The question was which of 10 crystals that contain magnesium would give a density of 2.9 g/cm³, with a tolerance of 0.1 g/cm³. Candidates were calculated one after the other with PBEsol in ABINIT.

The table below gives the mean atomic mass of every candidate, which was known beforehand.

```
candidate,structure,mean atomic mass (u)
MgF2,fluorite,21
MgZn2Se3,P3m1,65
Mg7ZnO8,Cmmm,23
MgAgF3,cubic perovskite,38
MgTaVO6,Amm2,39
MgSc4ZnSe8,F-43m,64
Mg2Cd,antifluorite,54
MgH2,fluorite,9
Mg3ZnO4,P-6m2,25
CaMgFeH6,F-43m,14
```

Previous results for crystals that contain magnesium pointed to a higher density in those with a higher mean atomic mass, and this served as the guide for the search. First, MgSc4ZnSe8 was calculated, giving a density of 4.5 g/cm³. That was too high, so a crystal with a lower mean atomic mass came next: Mg3ZnO4, whose mean atomic mass was 25 u. It gave 3.8 g/cm³. With the result too high, we chose MgH2, whose mean atomic mass of 9 u was lower. Its calculation gave 1.7 g/cm³. From the last two results, a linear estimate pointed to a mean atomic mass of about 18 u. Among the remaining candidates, MgF2 was closest, with 21 u, and its result was 3.4 g/cm³. Drawing a straight line through the last two results gave a mean atomic mass of about 17 u for the target. We chose CaMgFeH6, whose mean atomic mass of 14 u was nearest among those left, and obtained 2.9 g/cm³. This crystal met the requirement, and no further candidates were checked.